**Adjusting biaxial strain in the (001) plane to reach a target volume per atom for HfTa3NbC5 (Imm2)**

Search over biaxial strain in the (001) plane for HfTa3NbC5 (Imm2): the volume per atom should come to 11.27 Å³ within 0.02 Å³. Calculations: PET-OMat-S, UPET 0.3.1. Runs are limited to -1.5, -0.75, 0, +0.75 and +1.5 %.

At 0 % the calculation gives 11.50 Å³. The value so far is too high. Since stretching a crystal usually gives it more volume, the next setting is -1.5 %, which gives 11.27 Å³. This is within the tolerance, so the search ends.